At which biaxial strain in the (11-20) plane does the volume per atom of Ba3CaRu2O9 (P-3m1) reach 13.2 Å³, within 0.1 Å³? Calculations with PET-OMAD-S in UPET 0.3.1 answer this. The choice of setting is restricted to -2, -1, 0, +1 and +2 %.

Starting at -1 % gives 13.4 Å³. Because stretching a crystal usually gives it more volume, a value that is too high calls for a move to -2 %. That setting gives 13.2 Å³. The target 13.2 Å³ is met within the tolerance, which ends the search after two runs.